This section searches 9 crystals of space group Immm for a transverse speed of sound of 2.0 km/s, with a tolerance of 0.1 km/s. The calculations use PET-OMAD-S in UPET 0.3.1 and proceed candidate by candidate. Earlier calculations give the mean nearest-neighbour distance of every candidate. These values are collected in the following table.

```
candidate	mean nearest-neighbour distance (Å)
Sr2CuO3	2.1183
ZrTa2C3	2.2294
Hf3SiO8	1.9091
ZrTi2C3	2.1753
Cs2PtS2	2.8081
NbMoB4	1.9784
Ta2GeC	2.2593
Pb5SeS4	2.9483
Ta2AlGe	2.6736
```

Among crystals of space group Immm, a larger mean nearest-neighbour distance has in earlier results mostly gone together with a lower transverse speed of sound. The search draws on this tendency. The first candidate is Sr2CuO3. Its transverse speed of sound comes out as 3.2 km/s. The result exceeds the target. We therefore turn to Ta2AlGe, whose mean nearest-neighbour distance of 2.6736 Å is larger. Its value is 2.3 km/s. By a linear estimate from the last two results, the target corresponds to a mean nearest-neighbour distance near 2.8587 Å. The closest remaining candidate is Cs2PtS2 (2.8081 Å), which yields 1.7 km/s. After three runs, the search has not found the wanted crystal. The results and the guiding rule place its mean nearest-neighbour distance between 2.6736 Å and 2.8081 Å, with 2.0 km/s as the aim. No untried candidate falls in this interval. The nearest value came from Ta2AlGe, with 2.3 km/s.